This study searches among 15 crystals that contain barium for one with an elastic constant C13 of 37 GPa, to within 2 GPa, calculating candidates one by one with PET-OMat-S in UPET.

For each candidate, the formation energy has been computed before. The following table lists these values.

| candidate | formation energy (eV/atom) |
|---|---|
| BaTiGa4 (P6/mmm) | -0.2884 |
| BaCoNiAs2 (I-4m2) | -0.6183 |
| Ba2SbI (P3m1) | -1.4009 |
| Cs2BaTiS4 (P-3m1) | -1.1645 |
| K3BaSe2Cl (P4/mmm) | -1.5522 |
| Ba3Sr3Zn2N6 (P-6) | -0.3721 |
| BaNa2NCl (P4/mmm) | -0.7809 |
| BaCuGe3 (I4mm) | -0.3454 |
| Ba2SrSi6 (P-3m1) | -0.3403 |
| BaCrSb2 (I4/mmm) | -0.3766 |
| Ba2NaLiP2 (P-62m) | -0.8247 |
| BaLa3Sb3S (P-6m2) | -1.2438 |
| BaSrHf2Pd4Bi4 (R3m) | -0.6037 |
| Ba3NaP (P6_3/mmc) | -0.4703 |
| Ba2TaSbS6 (R-3) | -1.2112 |

Earlier results for crystals that contain barium show that those with a higher formation energy mostly have a higher elastic constant C13. This trend guides the choice of the next candidate.

For BaLa3Sb3S, the first candidate, the result is 13 GPa. The result lies below the target, so the next choice is BaSrHf2Pd4Bi4, with a higher formation energy of -0.6037 eV/atom. This gives 36 GPa. This is the crystal the search was looking for, so no further candidates need to be checked.